### Density across crystals that contain sulfur: search for a target value

This search looks for a crystal with a density of 6.605 g/cm³, within 0.100 g/cm³, among 11 crystals that contain sulfur. Each candidate in turn gets a rev-vdW-DF2 calculation in VASP.

Below, each candidate appears with its known mean atomic mass.

```
candidate    structure  mean atomic mass (u)
WMoSeS3            R3m                  75.8
Pb4As2Te2S5       R-3m                 107.2
MoSnSe2S2        P-6m2                  72.8
VMoSe2S2          P3m1                  61.5
ZrHf2TeSe4S         Cm                 102.6
Pt4Te5SeS2        P3m1                 130.1
NbFeS4              Pm                  46.2
CuS2              R-3m                  42.6
MoTeS               Pm                  85.2
Pb8SeS7           Fmm2                 122.6
MnNiSb2S6           C2                  55.0
```

Among crystals that contain sulfur, a higher mean atomic mass mostly goes with a higher density, according to earlier results. The search uses this to choose among the candidates.

A calculation on NbFeS4 opens the search and returns 4.442 g/cm³. Too low, so we turn to MoTeS, whose mean atomic mass of 85.2 u is higher. It gives 6.500 g/cm³. To bring the result up toward the target, we choose a higher mean atomic mass: ZrHf2TeSe4S with 102.6 u, giving 6.668 g/cm³. That identifies the crystal in question, which ends the search after three runs.